At which biaxial strain in the (010) plane does the volume per atom of YGa9In2N12 (P1) come to 13.275 Å³, within 0.050 Å³? We answer this with MACE-MPA-0 calculations in MACE 0.3.16. The search is limited to the settings -3, -1.5, 0, +1.5 and +3 %.

The search begins at 0 %. This gives 12.779 Å³. The value so far is too low. We know that stretching a crystal usually gives it more volume. The next setting is therefore +1.5 %. It gives 13.035 Å³.

A linear estimate puts the target at about +2.9 %. The closest setting we can use is +3 %. This yields 13.304 Å³. This is close enough. The search is complete after three runs.